Which of 14 crystals of space group Cmmm has a longitudinal speed of sound of 7.34 km/s, within 0.20 km/s? The candidates are calculated one by one with r2SCAN in the unnamed plane-wave code.

For each candidate, the volume per atom has been obtained in earlier calculations. These values are as follows.

```
candidate  volume per atom (Å³)
ThMoB4                   11.376
ScWO4                    11.579
NbWSi4                   13.980
TiGeO4                    9.884
NbMo                     16.655
AgMo3                    15.998
TiSnO4                   11.253
Ta3NbC4                  11.144
ZrTa                     20.081
ZnCdO2                   14.538
HfGeO4                   10.952
SnPb3Se4                 28.949
HfSnO4                   12.353
Co2IrSn3                 17.733
```

Earlier results for crystals of space group Cmmm show that those with a larger volume per atom mostly have a lower longitudinal speed of sound. This guides the choice of candidates. The first crystal calculated is SnPb3Se4, with the result 3.48 km/s. As the value falls short of the target, the next candidate is chosen with a smaller volume per atom. This is NbMo (16.655 Å³), which yields 5.81 km/s. With the value too low, ScWO4 is chosen next for its smaller volume per atom of 11.579 Å³. Its result is 7.03 km/s. A straight line through the last two results puts the target at a volume per atom of about 10.289 Å³. Of those left, TiGeO4 comes nearest (9.884 Å³), and it gives 9.01 km/s. A straight line through the last two results puts the target at a volume per atom of about 11.314 Å³. TiSnO4 comes nearest among those left, at 11.253 Å³. It gives 8.04 km/s. The result lies above the target. Moving to a larger volume per atom, the next candidate is ThMoB4, at 11.376 Å³, and it gives 7.31 km/s. This crystal is therefore the one sought, and the search ends.